Tuning the Poisson's ratio of ZrMo2N3 (Cmc2_1) through the share of Mo replaced by W

For ZrMo2N3 (Cmc2_1), the share of Mo replaced by W is varied until the Poisson's ratio reaches 0.2696 within 0.0004, with each run calculated by PET-MAD-S 1.6 in UPET 0.3.1. The choice is limited to 25, 50, 75 and 100 %, because runs were possible only at these settings.

The first run, at 100 %, gives 0.2609. With the first run at the limit of the range and its value too low, only the settings on the far side were left to try. 50 % came next and gave 0.2682. Going in the same direction, the next run is at 25 %, since the last step was not large enough. The result is 0.2693. The difference from the target is within the tolerance, and the search was complete after three runs.